Finding the biaxial strain in the (001) plane that gives SrO (rock salt) a set isotopically pure lattice thermal conductivity at 300 K

At which biaxial strain in the (001) plane would the isotopically pure lattice thermal conductivity at 300 K of SrO (rock salt) come to 10.31 W/(m K), within 0.30 W/(m K)? We answered this with PBEsol runs in VASP. The available runs covered 0, +0.75, +1.5 and +2.25 % and no other settings.

Starting at +2.25 %, we obtained 6.97 W/(m K). With the first run at one end of the range and its value too low, the remaining settings all lay on one side. We ran +1.5 % next and obtained 8.33 W/(m K). A straight line through the last two runs reached the target at about +0.41 %. The nearest available setting was +0.75 %, which gave 10.23 W/(m K). This met the target of 10.31 W/(m K) within the tolerance after three runs in total.